Finding the right pressure for a chosen lattice parameter a in Cu2HgSiSe4 (I-4)

For Cu2HgSiSe4 (I-4), the aim is a lattice parameter a of 5.513 Å, within 0.005 Å. The question is what pressure gets there, and PBEsol calculations in Quantum ESPRESSO 7.5 answer it. Runs are possible at 0, 1, 2 and 4 GPa, and at no other settings.

At 0 GPa, the starting point, the result is 5.605 Å. The result so far is too high, and physics points the way: pressure usually shortens the lattice parameters. Moving accordingly to 1 GPa gives 5.580 Å.

A linear estimate puts the target at about 3.7 GPa. With 4 GPa as the closest available setting, the calculation returns 5.513 Å. That is within the tolerance, so the search ends after three runs.

Here are all of those runs side by side, in the order in which they were carried out.

| pressure (GPa) | a (Å) |
|---|---|
| 0 | 5.605 |
| 1 | 5.580 |
| 4 | 5.513 |